Dependence of the maximum zone-centre phonon frequency without LO shift of VZn2Al (P4/mmm) on biaxial strain in the (100) plane

The question is at which biaxial strain in the (100) plane the maximum zone-centre phonon frequency without LO shift of VZn2Al (P4/mmm) reaches 340 cm⁻¹, within 1 cm⁻¹. Calculations with PBE in VASP 6.6.1 answer it. Calculations are available only at -3, -2, -1 and 0 %, so the answer must be chosen from these settings.

The search begins at 0 % with a value of 325 cm⁻¹. A value below the target at the extreme first setting leaves only the settings on one side. Of these, -1 % comes next and yields 333 cm⁻¹. From a linear estimate based on the last two runs, the target should lie near -1.9 %. The run at -2 %, the nearest available setting, gives 341 cm⁻¹. With this result inside the tolerance, the search stops.

The table below lists all runs described above, in the order in which they were performed.

| strain (%) | max. phonon at Γ, no LO shift (cm⁻¹) |
|---|---|
| 0 | 325 |
| -1 | 333 |
| -2 | 341 |